## Adjusting share of Zn replaced by Hg to reach a set band gap for ZnTe (zinc blende)

Runs with mBJ in VASP 6.6.1 are used to locate the share of Zn replaced by Hg at which the band gap of ZnTe (zinc blende) equals 0.529 eV, within 0.100 eV. The crystal structures were relaxed beforehand with PBEsol. The calculations can be done at 0, 25, 50, 75 and 100 % and at no other settings.

Starting at 0 %, the result is 2.535 eV. The starting setting was the end of the available range, and its value was too high. The search can move in one direction only. Next: 50 %, giving 1.047 eV.

Straight-line estimate: 67 %. Next run at the nearest available setting, 75 %. Result 0.560 eV. The target was 0.529 eV, and this result is within tolerance. Done.

Below is a list of each run from first to last.

```
share replaced (%)  band gap (eV)
0                           2.535
50                          1.047
75                          0.560
```